# Finding a crystal with the wanted substitution energy among copper-doped crystals

This search covers 15 copper-doped crystals. The goal is a substitution energy of 1.77 eV within 0.09 eV, and we calculate candidates one at a time using PBE in the unnamed code. Earlier calculations give the distance to the site's neighbours of each candidate, listed below.

```
candidate	crystal structure	defect	mean distance to neighbours (Å)
MgZnSe2	P3m1	Cu-doped, cell of 36 atoms	2.469
MgBe3O4	I-42m	Cu-doped, cell of 64 atoms	1.936
KZnF3	cubic perovskite	Cu-doped, cell of 40 atoms	2.065
CdHg2Te3	C2	Cu-doped, cell of 24 atoms	2.536
Ti2MnNiO6	R3	Cu-doped, cell of 40 atoms	2.214
Co3NiSi8	I4/mmm	Cu-doped, cell of 48 atoms	2.396
MgZn3Hg2S6	Cm	Cu-doped, cell of 24 atoms	2.306
CoPtSi2	Pmc2_1	Cu-doped, cell of 32 atoms	2.566
Zn2CdSb2P4	P-42m	Cu-doped, cell of 36 atoms	2.552
Zn2CdTe3	P3m1	Cu-doped, cell of 24 atoms	2.615
Mg2ZnAg	Heusler	Cu-doped, cell of 32 atoms	2.808
LiAl	Fd-3m	Cu-doped, cell of 32 atoms	2.687
ZnSb2O4	P4_2/mbc	Cu-doped, cell of 28 atoms	2.158
HfFe2	cubic Laves	Cu-doped, cell of 24 atoms	2.506
Rb2MnS2	Ibam	Cu-doped, cell of 30 atoms	2.412
```

Among copper-doped crystals, a larger distance to the site's neighbours has mostly gone with a lower substitution energy in earlier results. We use that to guide the choice. To start, we calculate Cu-doped Zn2CdSb2P4 and get 0.62 eV. Below the target. Cu-doped MgZn3Hg2S6 has a smaller distance to the site's neighbours, 2.306 Å, and gives 1.69 eV. With that, the crystal we were after is found, after two runs.